This search looks for the pressure at which the linear thermal expansion coefficient at 300 K of TiAl (P4/mmm) comes to 9.2 ×10⁻⁶/K, to within 0.1 ×10⁻⁶/K. PBEsol calculations, run in Quantum ESPRESSO. The available settings are 0, 2, 4, 6 and 8 GPa, and no others can be run.

The starting run, at 4 GPa, yields 8.1 ×10⁻⁶/K. Too low, and the direction is not yet known. Second run at 8 GPa: 7.1 ×10⁻⁶/K.

A straight line through the last two runs reaches the target near -0.4 GPa. Nearest available setting 0 GPa gives 9.2 ×10⁻⁶/K. That meets the target of 9.2 ×10⁻⁶/K within tolerance. Search closed after three runs.

For reference, the full sequence of runs is collected in the following table.

\begin{tabular}{lr}
\hline
pressure (GPa) & linear thermal expansion at 300 K (×10⁻⁶/K) \\
\hline
4 & 8.1 \\
8 & 7.1 \\
0 & 9.2 \\
\hline
\end{tabular}